Selecting from crystals of space group Pm-3m that contain tellurium by shear modulus

The task is to find, among 8 crystals of space group Pm-3m that contain tellurium, a crystal whose shear modulus is 24 GPa, with a tolerance of 1 GPa. Each candidate is calculated in turn using PBE in GPAW.

Previous calculations provide the formation energy of each candidate, and the table below gathers them together.

```
candidate  formation energy (eV/atom)
Y4PTe3                          −1.36
SnPb3Te4                        −0.36
BaPb3Te4                        −0.71
Ba4TeSe3                        −1.97
SrPb3Te4                        −0.73
Ge4Te3S                         −0.05
Ge4TeS3                         −0.10
Ba3PbTe4                        −1.41
```

For crystals of space group Pm-3m that contain tellurium, previous results indicate that the shear modulus is mostly higher where the formation energy is higher. The search makes use of this when choosing the next crystal.

First, Ba4TeSe3 is calculated, giving 20 GPa. Since the value falls short of the target, the next candidate should have a higher formation energy. This is Ba3PbTe4, at −1.41 eV/atom, which yields 16 GPa. Contrary to the rule of thumb, Ba3PbTe4 takes us further from the target. Clearly formation energy is not the only factor, and we continue. As the result lies below the target, the next choice is SrPb3Te4, with a higher formation energy of −0.73 eV/atom. It gives 21 GPa. The last two results, taken on a straight line, point to a formation energy of about −0.32 eV/atom. We therefore take SnPb3Te4, whose formation energy of −0.36 eV/atom is nearest, and obtain 24 GPa. That matches the target, 24 GPa, and the search ends here.